Among 11 crystals that contain silicon, one with an entropy at 298 K of 21.50 J/(K·mol of atoms), within 0.50 J/(K·mol of atoms), is sought. Candidates are calculated one at a time with PET-OMAD-S in UPET 0.3.1.

Earlier calculations give the mean nearest-neighbour distance of each candidate:

```
candidate,mean nearest-neighbour distance (Å)
NiSiGe (half-Heusler),2.395
Hf3SiO8 (Immm),1.909
SrPd2Si2 (I4/mmm),2.623
Si7Ge (R3m),2.355
SiC7 (P-43m),1.625
HfSiO4 (I4_1/amd),1.711
VCoSi (half-Heusler),2.323
BaSr2Al3Si3H3 (R3),2.124
ZrPdSi (Pnma),2.560
CaCu2Si2 (Fmmm),2.508
RuMoSi (half-Heusler),2.490
```

In earlier results for crystals that contain silicon, mean nearest-neighbour distance and entropy at 298 K mostly rise together, a larger mean nearest-neighbour distance coming with a higher entropy at 298 K. The next candidate is chosen accordingly.

Calculated first, Hf3SiO8 gives 18.16 J/(K·mol of atoms). That is too low, so a crystal with a larger mean nearest-neighbour distance comes next: VCoSi, with 2.323 Å. It gives 20.20 J/(K·mol of atoms). A linear estimate from the last two results points to a mean nearest-neighbour distance of about 2.587 Å. The nearest remaining candidate is ZrPdSi, at 2.560 Å, which gives 28.16 J/(K·mol of atoms). A straight line through the last two results puts the target at a mean nearest-neighbour distance of about 2.362 Å. Of the crystals left, Si7Ge comes nearest (2.355 Å), and it gives 21.38 J/(K·mol of atoms). This is the crystal that was looked for, and the search ends.